**Finding the right strain along [001] under uniaxial stress for the effective hole mass of Mo2TeS3 (Cm)**

The question was at which strain along [001] under uniaxial stress the effective hole mass of Mo2TeS3 (Cm) reaches 0.868 mₑ, to within 0.006 mₑ. I've tried to answer it with PBE+D3(BJ) calculations in VASP. The calculations can only be run at 0, +1, +2 and +3 %.

I started at +3 %, which gave 0.834 mₑ. The first run used a setting at one end of the range, and its result was too low. That leaves only the settings on one side, so I tried +2 % next, which gave 0.870 mₑ. That falls within the tolerance, so no further runs were needed.